### Selection of crystals of space group P3m1 by Young's modulus

Among 14 crystals of space group P3m1, one with a Young's modulus of 179.1 GPa, within 10.0 GPa, was sought. Each candidate was calculated in turn with PET-OMAD-S in UPET. For each candidate, the volume per atom from earlier calculations is given here.

\begin{tabular}{lr}
\hline
candidate & volume per atom (Å³) \\
\hline
AlGa2SbP2 & 22.749 \\
Pd4TeSe7 & 19.680 \\
BaGaGeH & 20.585 \\
Ti8V2C3N3 & 11.182 \\
Al5InP3N3 & 15.648 \\
AlW2N3 & 11.210 \\
MgZn3Te2S2 & 24.371 \\
Zn3CdSe4 & 23.757 \\
WSiN2 & 10.396 \\
TiVMoN3 & 9.175 \\
Zn3BeSeS3 & 18.659 \\
Ge11Pb & 24.177 \\
Zr3Hf2VN6 & 11.036 \\
Al5BPN5 & 10.770 \\
\hline
\end{tabular}

The choice of the next candidate was guided by earlier results for crystals of space group P3m1: in these, a larger volume per atom was mostly found together with a lower Young's modulus. Al5BPN5 was taken as the first candidate. Its Young's modulus was 275.0 GPa. This was too high, so a crystal with a larger volume per atom came next: Al5InP3N3, with a volume per atom of 15.648 Å³. It gave 118.6 GPa. Being too low, this pointed to a crystal with a smaller volume per atom. The choice was AlW2N3, with 11.210 Å³, and it gave 187.4 GPa. With this, the crystal matching 179.1 GPa had been found, after three runs.